The ionisation energy was to come to 9.2 eV, within 0.2 eV, for one of 15 films that contain silicon. The candidates were calculated singly with HSE06@PBE in GPAW 26.7.0. The crystal structures had been relaxed with LDA beforehand.

The table below lists the band gap of each candidate, taken from earlier calculations.

| candidate | crystal structure | film | band gap (eV) |
|---|---|---|---|
| MgSiO3(10-11) | R-3 | 15.6 Å | 5.154 |
| SiGe4(100) | C2/m | 17.1 Å, H-capped | 1.328 |
| Si15P2N18(0001) | – | 7 Å, P at the surface | 2.781 |
| Si2Ge3Sn(010) | Imm2 | 12.0 Å, H-capped | 1.186 |
| SiGe(001) | Pmma | 16.5 Å, H-capped | 1.370 |
| HfSiO4(010) | Cmmm | 9.7 Å | 3.074 |
| ZrSiO4(110) | I4_1/amd | 7.0 Å | 6.298 |
| ZnSiN2(11-20) | R3m | 9.1 Å | 2.581 |
| SiSn(0001) | R-3m | 13.7 Å, H-capped | 1.191 |
| Si15Sb2N18(0001) | – | 7 Å, Sb at the surface | 2.352 |
| Si2N2O(010) | Cmc2_1 | 5.5 Å | 4.078 |
| SnSiO4(100) | P-42_1m | 4.4 Å | 4.610 |
| ZrSi3O8(100) | Cmmm | 8.9 Å | 3.999 |
| SiGe3(11-20) | R3m | 11.8 Å, H-capped | 1.496 |
| SiGeN2O(100) | P2_1 | 4.8 Å | 4.356 |

The candidates were ordered using earlier results for films that contain silicon: in those, a larger band gap mostly meant a higher ionisation energy.

For MgSiO3(10-11), the first candidate, the ionisation energy came out as 6.9 eV. This was too low, so a crystal with a larger band gap came next: ZrSiO4(110), whose band gap was 6.298 eV. It gave 9.0 eV. This crystal met the target within the tolerance, so the search ended here.